We have 13 crystals of space group P4/mmm that contain oxygen. We want one whose maximum zone-centre phonon frequency without LO shift is 446.62 cm⁻¹, give or take 10.00 cm⁻¹. The maximum zone-centre phonon frequency without LO shift comes from PBE calculations in the unnamed plane-wave code, one crystal after another.

Each candidate's bulk modulus has been calculated before. The values are listed below.

| candidate | bulk modulus (GPa) |
|---|---|
| Ba2ZrSnO6 | 143 |
| SrCaTa2O6 | 185 |
| BaSrPb2O6 | 101 |
| Sr2GaSbO6 | 139 |
| ScPb2SbO6 | 141 |
| Ba2ZrPbO6 | 126 |
| BaSrNb2O6 | 172 |
| YCd4AsO4 | 82 |
| K2TaSbO6 | 164 |
| KLaSn2O6 | 142 |
| Li2ZnSeO | 74 |
| Ba2ScTaO6 | 144 |
| K2TaBiO6 | 113 |

We use a trend from earlier results. In crystals of space group P4/mmm that contain oxygen, the maximum zone-centre phonon frequency without LO shift is mostly higher when the bulk modulus is higher.

1. The search begins with Ba2ZrPbO6, which gives 653.33 cm⁻¹.
2. Since the result is too high, we choose a crystal with a lower bulk modulus. This is YCd4AsO4, at 82 GPa. Its result is 444.20 cm⁻¹.

The result is within the tolerance of the target. We have found the crystal.